The volume per atom of HfTiS4 (P-3m1) depends on the biaxial strain in the (0001) plane. We seek the setting that gives 20.26 Å³, within 0.07 Å³, using calculations with PBE+D3(BJ) in GPAW 26.7.0. The admissible settings for a run are -2, -1, 0, +1 and +2 %. No other values can be treated.

We begin at 0 %, which yields 19.91 Å³.

As the value found so far is too low and stretching a crystal usually gives it more volume, the search continues with +1 %. The result at this setting is 20.23 Å³.

This lies within the tolerance of the target, and the search ends here after two runs.